### Finding the biaxial strain in the (001) plane at which NiPdGe (P4/nmm) has the required volume per atom

At which biaxial strain in the (001) plane does the volume per atom of NiPdGe (P4/nmm) reach 13.8 Å³, within 0.1 Å³? This is answered with PBEsol calculations in GPAW 26.7.0. Calculations can be carried out only at the following settings: -1.5, 0, +1.5 and +3 %.

Starting at 0 %, the result is 13.3 Å³. It is known that stretching a crystal usually gives it more volume. With the current value too low, the search moves to +1.5 %, and the run returns 13.5 Å³. Drawing a straight line through the last two results points to about +3.8 %. At +3 %, the nearest setting available, the result is 13.8 Å³. That result lies within the tolerance, so the search stops here after three runs.

In order of execution, the runs discussed so far are summarized below.

```
strain (%),volume per atom (Å³)
0,13.3
1.5,13.5
3,13.8
```